The aim here is to find the pressure at which Si7C3 (Imm2) has a mean nearest-neighbour distance of 2.0092 Å to within 0.0050 Å. We address this with PET-OMat-S in UPET 0.3.1. Runs are available at 0, 4, 8 and 16 GPa and at no other settings.

The first run, at 0 GPa, gives 2.0459 Å.

The value so far is too high. Since pressure usually brings the atoms closer together, the next run moved to 8 GPa, which gave 2.0077 Å. The result falls within the tolerance, so this setting is the one we keep.